This search looks for the biaxial strain in the (100) plane at which LaZnSbS (P4/nmm) reaches a density of 5.859 g/cm³, within 0.010 g/cm³. I ran the calculations with PBE in the unnamed plane-wave code. I can only run calculations at the following settings: -4.5, -3, -1.5 and 0 %.

I began with a run at -4.5 %, which gave 5.984 g/cm³. At this point the result is too high. I know that stretching a crystal usually lowers its density, so the next setting to try is -3 %. It gave 5.913 g/cm³. The linear estimate from the two latest runs is -1.9 %. Taking the nearest setting, -1.5 %, I obtained 5.864 g/cm³. The result lies within the tolerance of the target, so no further runs are needed.